Goal: among 11 crystals that contain lead, one with a formation energy of -2.737 eV/atom, within 0.070 eV/atom. Candidates run one by one with SevenNet-l3i5 in SevenNet 0.13.0. From earlier calculations, the candidates have the following volumes per atom.

```
candidate           structure  volume per atom (Å³)
Pb2TeS                 P4/mmm                  31.5
Mn2Cu2PbAs               P4mm                  16.1
HfNbPb2O6                P4mm                  14.3
SrTi2PbO6              Pmn2_1                  12.7
KPbBr3       cubic perovskite                  42.5
Ba2PbBiS6                C2/m                  28.0
ZnPbTeSe                 P3m1                  33.2
In2Pb3O6               I4/mmm                  16.7
Pb2Sb3AsO12              P312                  14.8
TiPbSeO2                 Pmm2                  18.6
ZrSnPb2O6               Fm-3m                  14.5
```

Among crystals that contain lead, a larger volume per atom has mostly gone with a higher formation energy in earlier results. The choice follows this. TiPbSeO2 first: -1.692 eV/atom. This is too high, so a crystal with a smaller volume per atom is taken next: HfNbPb2O6, whose volume per atom is 14.3 Å³. It gives -2.222 eV/atom. The result is too high, so SrTi2PbO6 follows, its volume per atom smaller at 12.7 Å³. Result -2.724 eV/atom. This crystal lies within tolerance of the target, and the search is complete.